One at a time, candidates from 14 single layers are calculated with PBE in the unnamed plane-wave code, until one shows a minimum direct gap of 1.49 eV within 0.08 eV. The table below lists the mean nearest-neighbour distance of every candidate, taken from earlier calculations.

| candidate | mean nearest-neighbour distance (Å) |
|---|---|
| GaInS2 | 2.460 |
| AgBiP2S6 | 2.185 |
| ZrSnS4 | 2.572 |
| In3BiTe4Se2 | 2.846 |
| NbReS4 | 2.410 |
| Al2SeS | 2.400 |
| In2SeS | 2.616 |
| TiTeSe | 2.629 |
| Sc4SeS5 | 2.498 |
| MgCl2 | 2.527 |
| Ga2SeS | 2.428 |
| Mo3Se5S | 2.496 |
| Mo3Se2S4 | 2.440 |
| YGe2SbS5 | 2.694 |

The choice is guided by a trend seen in earlier results for single layers: those with a larger mean nearest-neighbour distance mostly show a smaller minimum direct gap.

First, GaInS2 is calculated. Its minimum direct gap is 1.86 eV. Too high, so Sc4SeS5 is tried next, with a larger mean nearest-neighbour distance of 2.498 Å. Its result is 1.29 eV. Too low, so Mo3Se5S is tried next, with a smaller mean nearest-neighbour distance of 2.496 Å. Its result is 1.48 eV. That matches the target of 1.49 eV, and the search stops with this crystal.